At which biaxial strain in the (001) plane does the effective electron mass of Zr3HfO8 (Amm2) reach 0.813 mₑ, within 0.004 mₑ? Calculations with PBEsol in VASP 6.6.1 are used to answer this question. Calculations are available only at the following settings: -3, -2, -1 and 0 %.

At 0 %, the starting point, the calculation returns 0.792 mₑ.

Since the first run already used an extreme setting and its result came out too low, there was no choice about the direction of the next step. That step was -1 %, with a result of 0.814 mₑ.

With this result inside the tolerance, the search is complete after two runs.

Interpolation suggests that the precise value of 0.813 mₑ lies at around -0.95 %.